The question is at which biaxial strain in the (0001) plane the mean nearest-neighbour distance of Ga2TeSe (R3m) reaches 2.4874 Å, within 0.0010 Å. It is answered by r2SCAN+D3(BJ) calculations in GPAW. No settings other than -3.6, -2.4, -1.2 and 0 % are accessible for the runs.

The search is started at −2.4 %, where 2.4800 Å results.

Because stretching a crystal usually moves its atoms apart, a value that is too low indicates on which side the next setting should lie. The setting −1.2 % was taken and yielded 2.4874 Å. Since the tolerance is satisfied, the search stops at this point, after two runs.